Search across crystals of space group Imm2 for a given maximum zone-centre phonon frequency without LO shift

The aim is to find, among 11 crystals of space group Imm2, one with a maximum zone-centre phonon frequency without LO shift of 241 cm⁻¹ within 10 cm⁻¹. Candidates are calculated one by one using PBE in VASP. Values of volume per atom from earlier calculations are available for all candidates:

| candidate | volume per atom (Å³) |
|---|---|
| TaNbN2 | 10.937 |
| Ga4InSb2As3 | 27.366 |
| TaNbAsP | 16.806 |
| Mg3ZnO4 | 11.457 |
| AlB2N3 | 7.362 |
| CaZn2TeS2 | 26.628 |
| Ga2SeS2 | 23.780 |
| YScInN3 | 13.144 |
| TaVP2 | 14.667 |
| Zn4HgTeSe4 | 26.096 |
| Al3SbAs2 | 25.623 |

Among crystals of space group Imm2, a larger volume per atom has mostly gone with a lower maximum zone-centre phonon frequency without LO shift in earlier results. The search uses this to decide which candidate to try.

The first candidate is Al3SbAs2, with a calculated maximum zone-centre phonon frequency without LO shift of 341 cm⁻¹. Since the value is too high, Ga4InSb2As3 is tried next because of its larger volume per atom of 27.366 Å³. Its result is 242 cm⁻¹. The value is close enough to 241 cm⁻¹, so this is the crystal required.